A target Young's modulus among crystals that contain aluminium

Which of 13 crystals that contain aluminium has a Young's modulus of 250.33 GPa, within 8.00 GPa? We calculate the Young's modulus for one candidate at a time with PET-OMat-S+D3(BJ) in UPET 0.3.1. For each candidate the formation energy is already known from previous calculations, as shown below.

```json
[
  {"candidate": "AlGaSbP", "structure": "Pmm2", "formation energy (eV/atom)": -0.2155},
  {"candidate": "AlGaB2N4", "structure": "Cm", "formation energy (eV/atom)": -0.8702},
  {"candidate": "Al2Ga2InN5", "structure": "Cm", "formation energy (eV/atom)": -0.8390},
  {"candidate": "AlGa2SbAs2", "structure": "P1", "formation energy (eV/atom)": -0.2272},
  {"candidate": "Sc2AlN3", "structure": "R3", "formation energy (eV/atom)": -1.7052},
  {"candidate": "Y2ScAlN4", "structure": "P2/m", "formation energy (eV/atom)": -1.6737},
  {"candidate": "AlInAg2Cl8", "structure": "P-1", "formation energy (eV/atom)": -1.2460},
  {"candidate": "Al7Sb3As3P", "structure": "P1", "formation energy (eV/atom)": -0.2626},
  {"candidate": "AlGa2As2P", "structure": "Imm2", "formation energy (eV/atom)": -0.3731},
  {"candidate": "AlGa2In3P6", "structure": "P3m1", "formation energy (eV/atom)": -0.2870},
  {"candidate": "AlGaInN3", "structure": "C2/m", "formation energy (eV/atom)": -0.3915},
  {"candidate": "Al4As3P", "structure": "P-43m", "formation energy (eV/atom)": -0.4478},
  {"candidate": "AlGaInAs3", "structure": "Pm", "formation energy (eV/atom)": -0.2724}
]
```

Among crystals that contain aluminium, a higher formation energy has mostly gone with a lower Young's modulus in earlier results. The search uses this to choose candidates.

The first candidate is AlGa2In3P6. Its Young's modulus comes out as 94.30 GPa. The result falls short of the target. We pick a crystal with a lower formation energy, AlGaB2N4 at −0.8702 eV/atom, and obtain 400.54 GPa. Drawing a straight line through the last two results gives a formation energy of about −0.5841 eV/atom for the target. Next, then, is Al4As3P (−0.4478 eV/atom), with 104.11 GPa. We need a higher value and therefore a lower formation energy. The next candidate, Al2Ga2InN5 (−0.8390 eV/atom), yields 247.34 GPa. The search ends with this crystal, which meets the target after four runs.